# Which pressure gives La2AlGaO6 (P4/mmm) the wanted lattice parameter c

The lattice parameter c of La2AlGaO6 (P4/mmm) was to be brought to 7.607 Å, within 0.004 Å, by choosing the pressure. Each run used PBEsol in VASP. Runs were possible only at 0, 2.5, 5 and 7.5 GPa.

At 5 GPa, the first run gave 7.580 Å. The value so far was too low. Since pressure usually shortens the lattice parameters, the next run used 0 GPa, which gave 7.640 Å.

The last two results, joined by a straight line, pointed to about 2.7 GPa. The nearest setting was 2.5 GPa, which gave 7.609 Å. As this lay within the tolerance, the search stopped here, having used three runs.